The aim was to find the biaxial strain in the (0001) plane that brings the minimum direct gap of B2SbAs (P3m1) to 1.68 eV, within 0.02 eV. I calculated it with G0W0@PBEsol in VASP 6.6.1. The structures used here were relaxed beforehand with PBE. The answer has to come from runs at -2.4, -1.6, -0.8 and 0 %, as I cannot run at any other setting.

At -2.4 %, the first run gives 2.16 eV. The first run was at an extreme setting and gave a value that was too high. Only settings on one side of it remain, so I continued with -0.8 %, which gives 1.83 eV. Drawing a straight line through the last two points puts the target at about -0.07 %. At 0 %, the closest available setting, the result is 1.67 eV. With this result the search is finished, after three runs in total.

The runs described above are listed below in chronological order.

| strain (%) | minimum direct gap (eV) |
|---|---|
| -2.4 | 2.16 |
| -0.8 | 1.83 |
| 0 | 1.67 |